Using CHGNet 0.3.0 in the chgnet package, we searched for the biaxial strain in the (110) plane at which the density of Ba2TiSnO6 (P4/mmm) came to 6.370 g/cm³, within 0.008 g/cm³. We were able to run the calculations at -1, -0.5, 0, +0.5 and +1 % and at no other settings.

The search began at 0 %, with a result of 6.405 g/cm³.

At this point the value was too high. From physics, stretching a crystal usually lowers its density. Following this, +0.5 % was run next and gave 6.366 g/cm³.

Since this lay within the tolerance, no further runs were needed, and two runs had been made in total.